Crystals of space group F-43m: looking for a given minimum direct gap

The task is to find which of 10 crystals of space group F-43m has a minimum direct gap of 5.2 eV, within 0.2 eV. We calculate the minimum direct gap for one candidate at a time with r2SCAN in VASP. The geometries come from an earlier relaxation with PBEsol. We already know the mean atomic mass of all candidates. Here it is:

| candidate | mean atomic mass (u) |
|---|---|
| Li5BiO | 37.10 |
| MgZnAl4O8 | 23.26 |
| BaSrZrTiO6 | 46.00 |
| MgSc4ZnSe8 | 64.38 |
| CaScPbBiO6 | 59.72 |
| KCaNbSnO6 | 38.68 |
| HgSO4 | 49.44 |
| ReTeS | 115.29 |
| TiGeO4 | 30.75 |
| HfSn5N8 | 63.15 |

Earlier results for crystals of space group F-43m show that those with a higher mean atomic mass mostly have a smaller minimum direct gap. We use this to guide the choice.

1. We start with MgSc4ZnSe8, which gives 0.9 eV.
2. We are below the target. The next crystal, MgZnAl4O8, has a lower mean atomic mass (23.26 u) and gives 5.2 eV.

That matches the target within the tolerance, and the search ends with this crystal.